The task is to find a crystal with a formation energy of -0.49 eV/atom, within 0.06 eV/atom, among 10 crystals of space group R-3m that contain sulfur. Each candidate is calculated separately with LDA in GPAW 26.7.0.

Earlier calculations give the volume per atom of every candidate. These values are collected in the following table.

```
candidate  volume per atom (Å³)
ZnHgS2                   17.501
BS                       13.000
RbLuS2                   24.311
Pb2SO                    20.362
TaS2                     18.477
CsLuS2                   25.765
PbSnS2                   23.875
CsLaS2                   30.576
RbScS2                   22.635
Ba2SO                    25.183
```

Among crystals of space group R-3m that contain sulfur, a larger volume per atom has in earlier results mostly gone together with a lower formation energy. The search draws on this tendency.

A first calculation for PbSnS2 gives a formation energy of -0.57 eV/atom.

Too low a result points to a crystal with a smaller volume per atom. The choice is RbScS2, with 22.635 Å³. It yields -1.91 eV/atom.

Against the rule of thumb, RbScS2 lies further from the target than before. The volume per atom is therefore not the only influence. The search goes on. The next candidate, BS, has a smaller volume per atom of 13.000 Å³, since the last result was too low. It gives -0.52 eV/atom.

The tolerance is satisfied. The search ends with this crystal.